Looking through crystals of space group Imm2 for a given transverse speed of sound

Goal: a transverse speed of sound of 3.399 km/s, within 0.070 km/s, among 11 crystals of space group Imm2. The transverse speed of sound comes from PET-OMat-S calculations in UPET, one candidate at a time.

Earlier calculations provide the mean nearest-neighbour distance for all candidates, listed here.

| candidate | mean nearest-neighbour distance (Å) |
|---|---|
| HfVAsP | 2.5238 |
| GaIn4Bi2P3 | 2.6593 |
| TaNbAsP | 2.5665 |
| ZrMoP2 | 2.5192 |
| In3As2P | 2.6170 |
| ZrWN2 | 2.2090 |
| ZnCd2Te2Se | 2.7014 |
| Hf3MoN4 | 2.2200 |
| Al3Sb2P | 2.4937 |
| LaNdAl2Si2 | 2.7111 |
| VNiPd | 2.5715 |

For crystals of space group Imm2, earlier results suggest that a larger mean nearest-neighbour distance mostly goes with a lower transverse speed of sound, and the choice of candidates follows this.

Starting with VNiPd, the transverse speed of sound is 2.741 km/s. Below target. The next choice is Al3Sb2P, with a smaller mean nearest-neighbour distance of 2.4937 Å, giving 2.996 km/s. Too low, so I pick Hf3MoN4, whose mean nearest-neighbour distance is smaller at 2.2200 Å. Its result is 3.380 km/s. This is the crystal that was looked for, so the search ends here.